Searching crystals of space group I4/mmm that contain silver for a set phonon-limited resistivity at 300 K

Which of 12 crystals of space group I4/mmm that contain silver had a phonon-limited resistivity at 300 K of 9.31 μΩ cm, within 0.90 μΩ cm? We calculated one candidate after another with r2SCAN in the unnamed code.

Each candidate's Fermi velocity, taken from earlier calculations, is given in the table.

```
candidate  mean Fermi velocity (×10⁵ m/s)
Cu3Ag                              11.517
Ag3Au                              13.293
ScAg2                               5.517
AgRu3                               3.823
InAg3                              13.435
AgAu3                              12.863
Zr2Ag                               4.369
AgPt2                               3.518
Ag3Pt                              10.092
AgPt3                               2.882
Ag3Sn                               9.584
CuAg3                              13.027
```

Among crystals of space group I4/mmm that contain silver, earlier results had shown that the phonon-limited resistivity at 300 K was mostly lower where the Fermi velocity was higher. We used this to pick candidates.

First, AgRu3 was calculated and gave 30.12 μΩ cm. Since the result was too high, we chose AgAu3, with a higher Fermi velocity of 12.863 ×10⁵ m/s. It gave 3.37 μΩ cm. A straight line through the last two results put the target at a Fermi velocity of about 10.856 ×10⁵ m/s. Of those left, Cu3Ag came nearest, at 11.517 ×10⁵ m/s, and gave 2.15 μΩ cm. The result for Cu3Ag moved away from the target, against the rule of thumb, so the Fermi velocity was not all that counted. The search went on. To bring the value up, we picked Ag3Sn, with a lower Fermi velocity of 9.584 ×10⁵ m/s, and obtained 10.13 μΩ cm. This crystal was the one sought, which ended the search.